This report follows a search among 12 crystals that contain niobium. The target is a mean nearest-neighbour distance of 2.16 Å within 0.02 Å, and we calculate each candidate with PBE in GPAW.

We already know the mean atomic mass of all candidates, as the following table shows.

```
candidate  structure  mean atomic mass (u)
TaNbTe8         P422                   129
NbMoCN          P3m1                    54
TaNb3O8         Cmmm                    49
TaNbMo2P4       Amm2                    74
TaNbSi4         F222                    64
Nb4BPTe2       P-3m1                    84
TiNb2N3       I4/mmm                    46
NbGe2B           R3m                    62
Nb4AsP3           Cc                    67
NbW3            P2/m                   161
Nb2AlC      P6_3/mmc                    56
LaNbO4         P-4m2                    49
```

The search relies on earlier results for crystals that contain niobium, in which a higher mean atomic mass mostly comes with a larger mean nearest-neighbour distance.

1. For NbGe2B, the first candidate, we get 2.40 Å.
2. The result is too high, so we move to a crystal with a lower mean atomic mass: TiNb2N3, with 46 u. It gives 2.15 Å.

This crystal meets the criterion, and the search closes.